Which of the crystals that contain copper has the wanted mean nearest-neighbour distance?

PBEsol calculations in Quantum ESPRESSO 7.5, done one candidate at a time, are used to find which of 10 crystals that contain copper has a mean nearest-neighbour distance within 0.020 Å of 2.649 Å. Each candidate is listed with its mean atomic mass, which is known beforehand.

```
candidate,mean atomic mass (u)
Ni2CuSn (Heusler),74.9
CuAgAu (I4mm),122.8
ScCu2Si2 (I4/mmm),45.6
In2CuAgS4 (P-4m2),66.2
Li2CuGe (F-43m),37.5
Zn2NiCu (P4/mmm),63.2
InCuSiO4 (I2_12_12_1),38.6
Fe2CoCu (Cmmm),58.5
NiCu5 (C2/m),62.7
MgCuF3 (cubic perovskite),29.0
```

Among crystals that contain copper, a higher mean atomic mass has mostly gone with a larger mean nearest-neighbour distance in earlier results. This guides which candidate to try next. The search begins with Zn2NiCu, for which the mean nearest-neighbour distance is 2.527 Å. This is too low, so we move to a crystal with a higher mean atomic mass: Ni2CuSn, with 74.9 u. It gives 2.552 Å. From a straight line through the two most recent results, the target corresponds to a mean atomic mass of about 120.3 u. The closest remaining crystal is CuAgAu (122.8 u), with a result of 2.659 Å. With this result inside the tolerance, the search stops here, after three runs.